Calculations with PW91 in FLEUR determine at which share of Lu replaced by Zr the density of states near the Fermi level of LuAu (CsCl type) reaches 0.70 states/eV per atom, to within 0.01 states/eV per atom. Before these calculations, all structures had been relaxed with PBE. Calculations are available only at 0, 6.25, 12.5 and 25 %.

A first calculation at 0 % returns 0.53 states/eV per atom. Starting from an end of the range gave a value that was too low. All remaining settings lie on one side, and 6.25 % is next. The result is 0.59 states/eV per atom. By a linear estimate the target lies at about 17.7 %. The run at 12.5 %, the nearest setting, gives 0.70 states/eV per atom. With 0.70 states/eV per atom at 12.5 %, the target is met after three runs.

The runs, in the order performed, are as follows.

```
share replaced (%)	DOS within 0.4 eV of the Fermi level (states/eV per atom)
0	0.53
6.25	0.59
12.5	0.70
```